### Target formation energy within a group of crystals that contain niobium

Question: which of 10 crystals that contain niobium has a formation energy of -0.6641 eV/atom, within 0.0300 eV/atom? The formation energy is calculated with r2SCAN in VASP, one candidate at a time. The table below gives the mean nearest-neighbour distance of every candidate. These values come from earlier calculations.

| candidate | structure | mean nearest-neighbour distance (Å) |
|---|---|---|
| Nb2FeCo3 | P6_3/mmc | 2.496 |
| Nb2S5 | C2/m | 2.287 |
| TiNb3Si2C6 | P3m1 | 1.988 |
| Ti3NbMo4 | P4/mmm | 2.748 |
| TaNbC | P-3m1 | 2.194 |
| YTaNbAlO8 | P2 | 1.929 |
| Nb3MoCN2 | I4mm | 2.139 |
| TiNbSi2Ge2 | F222 | 2.579 |
| Nb6AsC5 | P-31m | 2.257 |
| TaNb5CN2 | Cm | 2.165 |

Trend for crystals that contain niobium: larger mean nearest-neighbour distance, mostly higher formation energy. Used to guide the search.

Starting with Nb6AsC5 gives a formation energy of -0.4040 eV/atom. That is too high. So the next candidate has a smaller mean nearest-neighbour distance: TaNbC, with 2.194 Å. It gives -0.6757 eV/atom. This is the crystal searched for. The search ends.